The target is a band gap of 3.026 eV for Al2GaN3 (P6_3mc), within 0.006 eV, and the setting to find is the shear strain between [1-100] and [0001]. The runs used PBE in ABINIT 10.8.3. We can only run the calculations at 0, +1.8, +3.6 and +5.4 %.

Starting at +5.4 % gives 2.931 eV.

With the first run at the limit of the range giving a value that was too low, every remaining setting lies on one side of it. Next in line was +1.8 %, which gave 3.029 eV. That is within the tolerance of the target, so the search ends here.